Reaching a target volume per atom in LiNO3 (R-3c) by varying the strain along [11-20] under uniaxial stress

At which strain along [11-20] under uniaxial stress does the volume per atom of LiNO3 (R-3c) come to 9.486 Å³, within 0.006 Å³? This is determined here by calculations with PET-MAD-S 1.6, carried out in UPET. Runs can be performed at 0, +0.75, +1.5 and +2.25 %, and at no settings in between.

At +1.5 %, the first calculation gives a value of 9.573 Å³. At this point the result is too high. It is known that stretching a crystal usually gives it more volume. This points the search toward +0.75 %, where the value is 9.532 Å³. A linear estimate from the last two results places the target near -0.09 %, so the next run is at 0 %, the closest available setting. It yields 9.489 Å³. This is within the tolerance of the target, so the search ends here.